## Screening crystals of space group C2/m for a chosen volume per atom

Which of 9 crystals of space group C2/m has a volume per atom of 13.31 Å³, within 0.30 Å³? The volume per atom is calculated with PBEsol in the unnamed code, one candidate at a time. The mean atomic mass of each candidate is already known:

```
candidate   mean atomic mass (u)
NbO2                       41.63
NiCuPd2Sn4                101.24
AlCdIr4B4                  95.15
Zr2Ti2SiGe                 63.15
Sr4RhSbO8                  50.22
CaMg2Hg3O6                 65.54
Ba2YTaO6                   64.05
Li2GaInO4                  32.80
MnCo2Ni3                   58.15
```

In earlier results for crystals of space group C2/m, mean atomic mass and volume per atom mostly rise together, a higher mean atomic mass coming with a larger volume per atom. The next candidate is chosen accordingly. The search starts with Zr2Ti2SiGe: 17.59 Å³. This is above the target. A candidate with a lower mean atomic mass should help, and Li2GaInO4 has one, at 32.80 u. Its result is 9.93 Å³. Linear estimate from the last two results: a mean atomic mass of about 46.19 u. Next is Sr4RhSbO8, nearest at 50.22 u, giving 14.10 Å³. A straight line through the last two results puts the target at a mean atomic mass of about 46.92 u. Of the crystals left, NbO2 comes nearest (41.63 u), and it gives 13.33 Å³. That meets the target of 13.31 Å³, and the search stops after four runs.